At which biaxial strain in the (001) plane does BaNiSnTe4 (I-4) reach a mean nearest-neighbour distance of 2.756 Å, within 0.001 Å? Runs with PET-MAD-S 1.6 in UPET answer this. The grid of settings is fixed at -0.75, 0, +0.75 and +1.5 %, so every run has to use one of these.

At -0.75 % the result is 2.744 Å.

As stretching a crystal usually moves its atoms apart, a value that is too low calls for a step toward +0.75 %. That run gives 2.752 Å.

The last two runs put the target at about +1.50 % on a straight line. The closest setting, +1.5 %, gives 2.756 Å.

This is within tolerance of the target, so the search ends.